## Shear modulus of crystals of four elements and selection of a candidate

Among 13 crystals of four elements, a crystal with a shear modulus of 45.18 GPa ± 2.00 GPa is sought. Candidates are calculated one after another using SevenNet at the SevenNet-0 level.

The following values of volume per atom were taken from earlier calculations on the candidates.

| candidate | structure | volume per atom (Å³) |
|---|---|---|
| Al4Ni2IrRu | R-3m | 12.94 |
| Na2V3MnO8 | R3 | 11.95 |
| Zr6Al2CO | C2/m | 17.74 |
| Nb2VCN2 | P-3m1 | 10.51 |
| Mg2Al3GaO8 | R-3m | 9.99 |
| Zr2SiSnO8 | I-4m2 | 12.53 |
| TaNbRuO6 | C2/m | 11.78 |
| Mg3CoSi2O8 | Pmc2_1 | 10.76 |
| LaTaFe4Si4 | C2/m | 14.37 |
| TiCo3Rh3W | P-4m2 | 13.21 |
| BaHf2PbO6 | P4/mmm | 14.60 |
| Sc2AlGaN4 | P2/m | 10.41 |
| Li2VFeS4 | C2/m | 14.96 |

In earlier results for crystals of four elements, the volume per atom and the shear modulus mostly move in opposite directions: a larger volume per atom goes with a lower shear modulus. This trend is used in selecting the next candidate.

1. The search begins with BaHf2PbO6, giving 87.03 GPa.
2. To bring the value down, the search moved to a larger volume per atom: Zr6Al2CO, with 17.74 Å³, gave 44.71 GPa.

With this result inside the tolerance, the search among the crystals was concluded after two runs.